We want to find the biaxial strain in the (010) plane at which Ta2O5 (Cmmm) has a band gap of 1.91 eV, give or take 0.02 eV. To get there we run PBEsol calculations in VASP 6.6.1. The list of possible settings is short: -1.2, 0, +1.2 and +2.4 %. Nothing outside that list can be run.

A first run at 0 % gives 2.10 eV.

The result is too high, and we need a second point to know which way to move. At +2.4 % we get 1.90 eV.

That is within the tolerance, and the search stops after two runs.